Search over biaxial strain in the (001) plane for AlInCu2O4 (C2/m), target minimum direct gap 1.495 eV within 0.007 eV, using r2SCAN in the unnamed code. Runs are possible only at -1, -0.5, 0, +0.5 and +1 %.

Start at +1 %, giving 1.424 eV.

Since the first run already sat at an end of the range and came out too low, the search can only move the other way. 0 % gives 1.500 eV. That meets the target of 1.495 eV within tolerance after two runs. Search complete.